Setting the strain along [100] under uniaxial stress to hit a target volume per atom for HfS3 (P2_1/m)

To find the strain along [100] under uniaxial stress that gives HfS3 (P2_1/m) a volume per atom of 20.56 Å³ (within 0.04 Å³), I ran VASP 6.6.1 with HSE06+D3 at several settings. Keep in mind that the settings are limited to -3, -1.5, 0, +1.5 and +3 %.

The starting point was -3 %, which gave 20.13 Å³. The value so far is too low. We know that stretching a crystal usually gives it more volume. So I tried -1.5 % next. It gives 20.35 Å³.

Drawing a straight line through the last two points gives about -0.1 %. The closest I could run was 0 %, which gave 20.58 Å³. This lies within the tolerance of the target. The search took three runs.

The table below lists every run in order.

| strain (%) | volume per atom (Å³) |
|---|---|
| -3 | 20.13 |
| -1.5 | 20.35 |
| 0 | 20.58 |